Task: among 10 crystals of two elements, find one whose band gap is 0.93 eV, within 0.20 eV. The band gap comes from TPSS calculations in VASP, done one at a time. The crystal structures were relaxed beforehand with rev-vdW-DF2.

The mean atomic mass is already known for every candidate:

\begin{tabular}{lrr}
\hline
candidate & structure & mean atomic mass (u) \\
\hline
PdPb2 & I4/mmm & 173.61 \\
NiO & rock salt & 37.35 \\
MoS2 & P6\_3/mmc & 53.36 \\
Sb2Se3 & Pnma & 96.09 \\
PdSe2 & CdI2 type & 88.12 \\
BN & R3m & 12.41 \\
PdSe2 & Pbca & 88.12 \\
PbF2 & Pnma & 81.73 \\
ReTe2 & P6\_3/mmc & 147.14 \\
GeF2 & P2\_12\_12\_1 & 36.88 \\
\hline
\end{tabular}

Previous results for crystals of two elements suggest a link: a higher mean atomic mass mostly comes with a smaller band gap. The choice of candidates follows this.

PdSe2 (CdI2 type) is calculated first. The result is 0.00 eV.

The value lies below the target, so the next candidate needs a lower mean atomic mass. MoS2, with 53.36 u, gives 0.89 eV.

That matches the target of 0.93 eV, so this is the crystal sought. The search stops here.